The strain along [010] under uniaxial stress at which GeSnO4 (Cmmm) reaches a given band gap

The target is a band gap of 1.09 eV for GeSnO4 (Cmmm), within 0.02 eV. The setting to vary is the strain along [010] under uniaxial stress. Each run uses LDA in CP2K 2026.2. The choice of setting is limited to -3, -1.5, 0, +1.5 and +3 %.

The calculation at 0 % comes first. It gives 1.23 eV. Too high. One point cannot show the direction. We try +1.5 % and get 1.16 eV. From the last two runs, a straight line puts the target at about +3.0 %. The nearest setting is +3 %. There we get 1.08 eV. This meets the target. At +3 % the value is 1.08 eV.